The goal is the pressure at which BaS (rock salt) has a minimum direct gap of 2.26 eV, to within 0.01 eV. Each run uses revTPSS in VASP 6.6.1. Only 0, 1, 2 and 3 GPa are open to calculation.

The first setting tried is 0 GPa. It yields 2.36 eV.

The result is too high, and the first run sat at the edge of the range. So only one direction is left. Running 2 GPa gives 2.26 eV. At 2 GPa we have 2.26 eV, close enough to 2.26 eV. The search ends after two runs.